Which pressure brings the lattice parameter c of Bi2Te2S (R3m) to 27.772 Å, give or take 0.040 Å? The answer comes from LDA calculations in CP2K. No values are stored for settings other than 0, 1.5, 3 and 4.5 GPa.

The first run, at 0 GPa, gives 28.601 Å. The value so far is too high. Since pressure usually shortens the lattice parameters, the next run uses 1.5 GPa, which gives 28.236 Å. By a linear estimate from the last two runs, the target lies at about 3.4 GPa. Running at 3 GPa, the nearest available setting, gives 27.973 Å. A linear estimate from the previous two runs gives about 4.1 GPa. Next comes 4.5 GPa, the nearest available setting, with 27.764 Å. This is within the tolerance, so the search ends here.